The aim here is to find the strain along [1-100] under uniaxial stress at which GaInSb2 (P3m1) has a volume per atom of 32.50 Å³, within 0.05 Å³, using PBE calculations in GPAW. Only the settings -3, -1.5, 0, +1.5 and +3 % are available for runs in this workflow.

A first calculation at 0 % returns 32.99 Å³. At this point the result is too high. It is known that stretching a crystal usually gives it more volume, so the search moves to -3 %, obtaining 32.49 Å³. That is within the tolerance of the target value, and no further runs are needed. An interpolation between the runs puts the exact target of 32.50 Å³ at roughly -2.94 %.